Sought here is the biaxial strain in the (0001) plane at which GaAlAs2 (P3m1) attains a volume per atom of 22.11 Å³, within 0.06 Å³, as calculated with PBE+D3(BJ) in VASP. Runs are restricted to -2.4, -1.6, -0.8 and 0 %, and no intermediate settings can be computed.

The first run, at -1.6 %, gives 22.27 Å³.

It is known that stretching a crystal usually gives it more volume. As the current value is too high, the next setting is -2.4 %, and it gives 21.99 Å³.

Here no available setting meets the tolerance. The target of 22.11 Å³ falls between the results for the adjacent settings -2.4 % and -1.6 %. The closest result is 21.99 Å³, from -2.4 %. On a straight line between the two, the target would lie at about -2.06 %.